### Matching a desired electron affinity across films with (11-20) faces that contain nitrogen

The question here is which of 10 films with (11-20) faces that contain nitrogen has an electron affinity of 2.039 eV, within 0.080 eV, with the electron affinity calculated for one candidate at a time at the HSE06 level in VASP 6.6.1. All crystals were first relaxed at the r2SCAN level, and these structures were then used throughout. The band gap of each candidate is known from earlier calculations and is listed in the following table.

| candidate | crystal structure | film | band gap (eV) |
|---|---|---|---|
| CdSiSbN(11-20) | P3m1 | 7.8 Å | 1.8 |
| Al2In2P3N(11-20) | P3m1 | 9.6 Å | 1.6 |
| ScAl3N4(11-20) | P3m1 | 8.0 Å | 3.6 |
| AlIn2P2N(11-20) | P3m1 | 7.7 Å | 1.6 |
| Sc3AlN4(11-20) | R-3m | 4.6 Å | 0.9 |
| Li5NCl2(11-20) | R-3m | 5.4 Å | 2.4 |
| ZnGeN2(11-20) | R3m | 4.8 Å | 1.6 |
| In3P2N(11-20) | P3m1 | 3.9 Å | 2.5 |
| ScGaN2(11-20) | P3m1 | 10.1 Å | 2.9 |
| ZnMoN2(11-20) | P6_3/mmc | 4.3 Å | 0.7 |

The choice of candidates was guided by earlier results for films with (11-20) faces that contain nitrogen, in which a larger band gap is mostly accompanied by a smaller electron affinity.

CdSiSbN(11-20) is taken as the first candidate and yields 3.457 eV.

The value lies above the target, which points to a candidate whose band gap is larger. For ScGaN2(11-20), with 2.9 eV, the result is 2.027 eV.

As this result meets the target within the tolerance, this crystal is the one being looked for, and the search was complete after two runs.